A density of 10.028 g/cm³, within 0.200 g/cm³, is sought among 8 crystals that contain germanium, calculating the candidates one by one with SevenNet-0 in SevenNet.

Already known for each candidate is the mean atomic mass, listed as follows.

```
candidate   structure  mean atomic mass (u)
TaGe         P6_3/mmc                 126.8
PtGeF6           R-3m                  47.7
EuIr2Ge2       I4/mmm                 136.3
Ge3Sn2Pb3          Pm                 134.6
HfGeSn2O8          Cm                  51.4
ZrTaSi2Ge2         C2                  78.9
AuGe2Pb2         Aea2                 151.3
Ge3SnO8          C2/m                  38.7
```

Since earlier results for crystals that contain germanium mostly pair a higher mean atomic mass with a higher density, the search is steered accordingly.

Starting with HfGeSn2O8, the result is 6.365 g/cm³.

The result is too low, which points to a higher mean atomic mass. The next candidate is therefore TaGe, with a mean atomic mass of 126.8 u, and it gives 9.347 g/cm³.

Drawn through the last two results, a straight line meets the target at a mean atomic mass of about 144.0 u. Nearest among those left is AuGe2Pb2, at 151.3 u. It yields 10.106 g/cm³.

The result meets the target of 10.028 g/cm³ within the tolerance, so this is the crystal sought.